Target lattice parameter c for ZnPbSe2 (P3m1): search over pressure

The question for ZnPbSe2 (P3m1) is which pressure gives a lattice parameter c of 8.0863 Å within 0.0200 Å. Runs with PBE in VASP settle it. Only the settings 0, 1, 2 and 4 GPa can be computed, and the search is restricted to them.

The search begins at 0 GPa, which gives 8.3230 Å. The value so far is too high. Since pressure usually shortens the lattice parameters, the next run moves to 2 GPa. It gives 8.1483 Å. The last step went the right way but not far enough, so we continue to 4 GPa. It gives 8.0508 Å. Neither 2 GPa nor 4 GPa meets the tolerance, although the target of 8.0863 Å lies between their results and the two settings are neighbours. The closest result is 8.0508 Å, from 4 GPa. Drawing a straight line between both results gives about 3.3 GPa for the target.